### Screening crystals of space group Imma that contain oxygen for a given density

Which of 14 crystals of space group Imma that contain oxygen has a density of 6.8 g/cm³, within 0.1 g/cm³? The density is calculated with SevenNet-0 in SevenNet, one candidate at a time. Before starting, the mean atomic mass of each crystal is available, as follows.

| candidate | mean atomic mass (u) |
|---|---|
| InCuSnO4 | 51.6 |
| AlCuSnO4 | 39.0 |
| AlFe2O4 | 29.0 |
| InGaZnO4 | 44.8 |
| LaAlO3 | 42.8 |
| Zr2CO | 52.6 |
| Cd2SiO4 | 45.3 |
| AlGaO3 | 28.9 |
| V2AlO4 | 27.6 |
| ZnCdSnO4 | 51.5 |
| SrPbO3 | 68.6 |
| ZnCdSiO4 | 38.6 |
| MgZnSnO4 | 38.9 |
| ZnCdGeO4 | 44.9 |

Earlier results for crystals of space group Imma that contain oxygen show that those with a higher mean atomic mass mostly have a higher density. Used this to choose the next candidate. Started with MgZnSnO4. Its density comes out at 5.3 g/cm³. The value is too low, so the next pick has a higher mean atomic mass. Zr2CO, with 52.6 u, gives 6.9 g/cm³. This is the crystal sought (target 6.8 g/cm³). Search stopped after two runs.